Using ABINIT 10.8.3 with G0W0@PBE, we search for the biaxial strain in the (0001) plane at which Al2O3 (R-3c) reaches a minimum direct gap of 9.01 eV, within 0.03 eV. The crystal structures were relaxed beforehand with HSE06, a different method from the one used for these values. Calculations are available only at the following settings: -2.25, -1.5, -0.75 and 0 %.

A first run at 0 % yields 8.79 eV.

Since the first run already sat at one end of the range of settings and its value was too low, the remaining candidates all lie on one side of it. Of these, −0.75 % comes next, and it gives 9.00 eV. This is within the tolerance of the target, so the search ends here.